## Screening elemental crystals by Fermi velocity

We look for a crystal with a Fermi velocity of 5.650 ×10⁵ m/s, within 0.300 ×10⁵ m/s. There are 8 elemental crystals to choose from. Each candidate is calculated on its own, with optB88-vdW in Quantum ESPRESSO 7.5. We already know the volume per atom of every candidate from earlier calculations:

| candidate | volume per atom (Å³) |
|---|---|
| Rh (fcc) | 14.099 |
| Ir (fcc) | 14.583 |
| Al (P6_3/mmc) | 17.160 |
| Ag (fcc) | 17.703 |
| Au (fcc) | 17.942 |
| Pd (P6_3/mmc) | 15.303 |
| Re (hcp) | 14.950 |
| Ag (P6_3/mmc) | 17.487 |

For elemental crystals, earlier results show that a larger volume per atom mostly goes with a higher Fermi velocity. We use this to pick the next candidate.

We start with Al. Its Fermi velocity comes out as 12.506 ×10⁵ m/s.

The value is above the target. So the next crystal should have a smaller volume per atom. Re has 14.950 Å³, and it gives 5.504 ×10⁵ m/s.

The search ends here, after two runs. This is the crystal we looked for.